For Fe2CoNi5 (Pmmm), we look for the strain along [001] under uniaxial stress at which the density equals 9.08 g/cm³ within a tolerance of 0.01 g/cm³. The answer is found by running PBEsol calculations in VASP at several settings. The settings available for runs are -2.4, -1.2, 0, +1.2 and +2.4 %, and each run uses exactly one of them.

A first calculation at −1.2 % returns 9.14 g/cm³. The value so far was too high, and since stretching a crystal usually lowers its density, the search moved to 0 %, which gave 9.11 g/cm³. From a straight line through the previous two points, the target should lie at about +1.2 %. The run at +1.2 %, the closest setting available, returns 9.08 g/cm³. That result lies close enough to the target of 9.08 g/cm³, and no further runs were needed.